My aim is a crystal among 14 crystals of space group P6/mmm with a basal-plane product of resistivity and mean free path of 6.6 ×10⁻¹⁶ Ω m², give or take 0.2 ×10⁻¹⁶ Ω m². I run r2SCAN calculations in VASP 6.6.1 for one candidate after another.

Earlier calculations already provide the Fermi velocity of each candidate. I list these values here.

\begin{tabular}{lr}
\hline
candidate & mean Fermi velocity (×10⁵ m/s) \\
\hline
AlP2 & 12.7 \\
TaC2 & 7.9 \\
MgB2 & 8.8 \\
ZrP2 & 7.8 \\
SrSi2 & 6.7 \\
MoB2 & 6.7 \\
TaP2 & 7.5 \\
TaB2 & 9.0 \\
LaCu2 & 5.6 \\
LaPd2 & 4.6 \\
LaRu2 & 3.5 \\
ZrC2 & 8.6 \\
Al2Mo & 4.0 \\
NbP2 & 6.8 \\
\hline
\end{tabular}

To choose the next candidate, I relied on earlier results for crystals of space group P6/mmm: in these, a higher Fermi velocity mostly comes with a smaller basal-plane product of resistivity and mean free path.

The first candidate is Al2Mo, with a basal-plane product of resistivity and mean free path of 10.4 ×10⁻¹⁶ Ω m². Since the result is too high, I moved to ZrP2, whose Fermi velocity is higher at 7.8 ×10⁵ m/s. The result is 6.1 ×10⁻¹⁶ Ω m². A straight line through the last two results puts the target at a Fermi velocity of about 7.4 ×10⁵ m/s. Of the remaining candidates, TaP2 comes nearest (7.5 ×10⁵ m/s), and it gives 6.3 ×10⁻¹⁶ Ω m². The value is too low. So the next pick is NbP2, whose Fermi velocity is lower, at 6.8 ×10⁵ m/s. It gives 6.5 ×10⁻¹⁶ Ω m². I therefore ended the search here, since this is the crystal I set out to find.